### Finding the biaxial strain in the (010) plane that gives Hf2Ti5IrSi8 (Pm) a target density

We looked for the biaxial strain in the (010) plane that brings the density of Hf2Ti5IrSi8 (Pm) to 6.762 g/cm³ (tolerance 0.010 g/cm³), calculating with r2SCAN in the unnamed plane-wave code. The settings open to us are limited to 0, +1.2, +2.4 and +3.6 %.

At 0 % the result is 6.958 g/cm³.

Because stretching a crystal usually lowers its density, a result that is too high calls for a move towards +2.4 %. That run gives 6.765 g/cm³. Close enough to 6.762 g/cm³, so the search is complete.